## Which of the crystals that contain cobalt meets a transverse speed of sound target

The search covers 11 crystals that contain cobalt. Sought: a transverse speed of sound of 2.64 km/s within 0.03 km/s, calculated with EAM in LAMMPS, one candidate per run.

The mean atomic mass is already known for each candidate:

```
candidate          mean atomic mass (u)
CoCu2 (CdI2 type)                  62.0
Co3Ni2Ag (P-3m1)                   67.0
Al2CoAg (R3m)                      55.2
CoNi6Pt (Fm-3m)                    75.8
CoNi2Pt (P4mm)                     92.8
FeCo2Pt (Pmmm)                     92.2
TaCo6Mo (P4/mmm)                   78.8
Co2Cu2Ag (R-3m)                    70.6
Fe2CoNi4Pd (C2/m)                  64.0
Ta2CoMo (Heusler)                 129.2
CoCu2Ag (P4/mmm)                   73.5
```

Among crystals that contain cobalt, those with a higher mean atomic mass have mostly had a lower transverse speed of sound in earlier results. The choice follows this trend. For TaCo6Mo, calculated first, the result is 2.27 km/s. Being below the target, this result points to a crystal with a lower mean atomic mass. Al2CoAg, whose mean atomic mass is 55.2 u, gives 2.64 km/s. The target was 2.64 km/s, and this crystal meets it. Search stopped after two runs.